The question addressed here is which of 11 crystals that contain silver has a maximum zone-centre phonon frequency without LO shift of 672.9 cm⁻¹, within 20.0 cm⁻¹. The maximum zone-centre phonon frequency without LO shift is calculated with MACE-MPA-0 in MACE 0.3.16, one candidate at a time.

Values of the volume per atom, known from earlier calculations, are tabulated below for all candidates.

```
candidate    structure  volume per atom (Å³)
Mn2AlAgO6       P4/mmm                 10.57
CuAgSn8           C222                 25.52
Ag2ReMoO6          R-3                 12.29
CuAg              R-3m                 15.24
MnAg7As4         P-42m                 21.23
TaAlNiAg         F-43m                 15.21
SrCdAg4O4           C2                 19.18
TiIn2Ag           P3m1                 21.07
NaAg4Br5          C2/m                 25.57
Fe5Ni4AgPt2       Pmm2                 12.86
CuAgSb2Se4      Pmn2_1                 26.38
```

Within crystals that contain silver, earlier results show a lower maximum zone-centre phonon frequency without LO shift mostly accompanying a larger volume per atom, which guides the selection.

The search begins with TaAlNiAg, which gives 248.5 cm⁻¹.

With the value too low, Mn2AlAgO6 is chosen next for its smaller volume per atom of 10.57 Å³. Its result is 678.0 cm⁻¹.

The search is complete, since this crystal meets the target, 672.9 cm⁻¹.